## Ge2Bi2Te5 (P-3m1): the biaxial strain in the (0001) plane that gives the wanted mean nearest-neighbour distance

The aim is a mean nearest-neighbour distance of 2.9705 Å for Ge2Bi2Te5 (P-3m1), within 0.0009 Å. The biaxial strain in the (0001) plane required is searched for with LDA in CP2K 2026.2. No settings other than -1.5, -1, -0.5 and 0 % were considered in the runs.

Starting at −0.5 %, a value of 2.9823 Å is obtained. So far the value is too high. −1.5 % is tried next, since stretching a crystal usually moves its atoms apart. It gives 2.9705 Å. The target of 2.9705 Å is met within the tolerance, and the search is stopped.